Which biaxial strain in the (0001) plane brings WS2 (P6_3/mmc) to the target minimum direct gap?

Using PBE+D3(BJ) in VASP, we look for the biaxial strain in the (0001) plane at which WS2 (P6_3/mmc) has a minimum direct gap of 1.63 eV, give or take 0.03 eV. The settings we can compute are limited to -1.5, 0, +1.5 and +3 %.

We start at −1.5 %, which gives 2.06 eV. A first run at the outermost setting gave a value that was too high. The only way to go from there is toward the other end, so we tried +1.5 % next and got 1.64 eV. With that, the result is within the tolerance and the search is done.